Which of 11 crystals that contain germanium has a mean nearest-neighbour distance of 2.4946 Å, within 0.0400 Å? We calculate the mean nearest-neighbour distance for one candidate at a time with PET-OMat-S in UPET.

Below we list the mean atomic mass, which is already available for all candidates.

| candidate | mean atomic mass (u) |
|---|---|
| InNi2Ge (Heusler) | 76.21 |
| SiGe2 (fluorite) | 57.78 |
| WSi2GeO8 (Pmmm) | 36.72 |
| Zr6GeBi2 (P-62m) | 115.33 |
| LaRu2Ge2 (I4/mmm) | 97.26 |
| ZrSiGe (F222) | 63.98 |
| V2GeSnH2 (Pmm2) | 49.21 |
| MgGeO3 (R-3) | 28.99 |
| V5Ge3 (I4/mcm) | 59.08 |
| GeSnS2 (P4/mmm) | 63.86 |
| MgNi4Ge (P-6m2) | 55.28 |

The choice is guided by earlier results for crystals that contain germanium: those whose mean atomic mass is higher mostly have a mean nearest-neighbour distance that is larger.

1. Starting with WSi2GeO8, the calculation gives 1.8490 Å.
2. That is too low, so we turn to a crystal with a higher mean atomic mass: InNi2Ge, whose mean atomic mass is 76.21 u. It gives 2.6524 Å.
3. The last two results, joined by a straight line, suggest a mean atomic mass of about 68.45 u. The closest remaining match is ZrSiGe, with 63.98 u, giving 2.7055 Å.
4. This moves away from the target despite the rule of thumb, a reminder that the mean atomic mass is only a rough guide. We continue with ZrSiGe set aside. Since the result is above the target, the next candidate should have a lower mean atomic mass. We pick V2GeSnH2 (49.21 u), which gives 2.1098 Å.
5. A linear estimate from the last two results points to a mean atomic mass near 58.75 u. The nearest remaining candidate is V5Ge3, at 59.08 u, which yields 2.5031 Å.

That settles it: this is the crystal the search set out to find.